Target: a formation energy of -0.480 eV/atom, within 0.100 eV/atom. Candidates: 13 crystals that contain germanium. Each is calculated in turn with PBE, using VASP. Table: volume per atom for each candidate, from earlier calculations.

| candidate | structure | volume per atom (Å³) |
|---|---|---|
| Zn3Ge3P4Cl4 | Imm2 | 22.52 |
| MnCo3Ge2 | Pnma | 12.38 |
| Ti2GeC | P6_3/mmc | 13.47 |
| MgZnGeO4 | Imma | 10.59 |
| TiGeC2 | P6_3mc | 12.78 |
| Si2Ge3Sn | I-4m2 | 24.33 |
| Ge3Sn5C2 | Cm | 23.77 |
| Ba2MnIr4Ge4 | Cmcm | 21.03 |
| Ge2Pb5C3 | Imm2 | 24.18 |
| Si4Ge5Sn | Imm2 | 23.28 |
| Na3Mg3FeGe4 | P6_3mc | 21.88 |
| Li2TaNbGe2O10 | P2_1/m | 12.61 |
| GePbS4 | Cmmm | 23.88 |

In earlier results for crystals that contain germanium, volumes per atom and formation energies mostly rise together. A larger volume per atom thus suggests a higher formation energy. The first candidate is MgZnGeO4. Its formation energy comes out as -1.922 eV/atom. The result is below the target. A larger volume per atom is needed, so Ba2MnIr4Ge4 (21.03 Å³) comes next and gives -0.488 eV/atom. This is the crystal sought, and the search stops here after two runs.